# Finding the pressure that gives Mg2Sn (antifluorite) the wanted lattice parameter a

The question here is at which pressure the lattice parameter a of Mg2Sn (antifluorite) reaches 6.64 Å, within 0.01 Å. I answer it with calculations using PBE+D3(BJ) in Quantum ESPRESSO. For reference, the settings that can be run are 0, 1.5, 3, 4.5 and 6 GPa. Values in between cannot be computed directly.

I start at 0 GPa, which gives 6.71 Å.

The value so far is too high. Since pressure usually shortens the lattice parameters, the next run moves to 1.5 GPa, which gives 6.64 Å.

The result is within the tolerance, so no further runs are needed. The search took two runs in total.